This section asks which biaxial strain in the (001) plane gives LaAlGe (I4_1md) a density of 5.76 g/cm³, within 0.01 g/cm³, and answers it with PET-OMAD-S calculations in UPET 0.3.1. Calculations can be done at 0, +1.2, +2.4 and +3.6 % and at no other setting.

The first run, at +2.4 %, gives 5.58 g/cm³. It is known that stretching a crystal usually lowers its density. With the current value too low, the search continues at +1.2 %, which yields 5.67 g/cm³. The last two runs, joined by a straight line, point to about 0.0 %. At 0 %, the nearest setting available, the result is 5.76 g/cm³. That meets the target: at 0 % the value is 5.76 g/cm³, after three runs.